Finding a crystal with the required band gap among crystals of three elements

Problem: which of the 10 crystals of three elements has a band gap of 2.778 eV, to within 0.100 eV? The band gap is calculated with optB86b-vdW+U in VASP, one candidate at a time. All structures were first relaxed using PBEsol.

For every candidate the mean atomic mass is known in advance:

```
candidate                  mean atomic mass (u)
TaSbO5 (Cmcm)                              54.7
TiWO4 (Pmma)                               49.3
TiSe2O6 (P2_1/c)                           33.5
BaTiO3 (Amm2)                              46.6
Hg5SeS4 (I-4m2)                           121.0
BaRuO3 (cubic perovskite)                  57.3
Fe2SeO (Cmmm)                              51.7
ZnCr2O4 (spinel)                           33.3
Ce2SO2 (P-3m1)                             68.9
Zn5SeS4 (I-4m2)                            53.4
```

In earlier results for crystals of three elements, the mean atomic mass and band gap mostly move in opposite directions, a higher mean atomic mass going with a smaller band gap. This shapes the choice. We begin with Zn5SeS4, which gives 2.321 eV. Below target, so the next candidate has a lower mean atomic mass. This is BaTiO3, at 46.6 u, giving 2.608 eV. The value is too low. Moving to a lower mean atomic mass, TiSe2O6 (33.5 u) gives 2.837 eV. TiSe2O6 meets the target with 2.837 eV, after three runs.